## Finding the biaxial strain in the (001) plane that gives ZrSi2GeO8 (I-4) a target volume per atom

Which biaxial strain in the (001) plane brings the volume per atom of ZrSi2GeO8 (I-4) to 9.37 Å³, give or take 0.01 Å³? The answer comes from PBEsol calculations in VASP. Results are available for -0.75, 0, +0.75 and +1.5 %, and nowhere in between.

A first calculation at +0.75 % yields 9.45 Å³.

So far the result is too high, and stretching a crystal usually gives it more volume. This points to 0 % as the next setting. It gives 9.40 Å³.

Following a straight line through the last two points, the target should be reached near -0.45 %. At -0.75 %, the closest available setting, the result is 9.35 Å³.

Between -0.75 % and 0 %, two neighbouring settings, the results bracket 9.37 Å³, but neither is within the tolerance. -0.75 % is the nearer of the pair and gives 9.35 Å³. Drawing a straight line between the two results suggests that the target would be reached at about -0.45 %.